## Tuning the density of Si7C (R3) by biaxial strain in the (0001) plane

Which biaxial strain in the (0001) plane gives Si7C (R3) a density of 2.76 g/cm³, within 0.01 g/cm³? This is determined with PET-MAD-S 1.6 in UPET 0.3.1. The available settings are limited to -0.8, 0, +0.8 and +1.6 %.

The search starts at 0 %, with a result of 2.73 g/cm³. The current value is too low. It is known that stretching a crystal usually lowers its density. The next setting is therefore −0.8 %, giving 2.76 g/cm³. This is within the tolerance. The search is complete after two runs.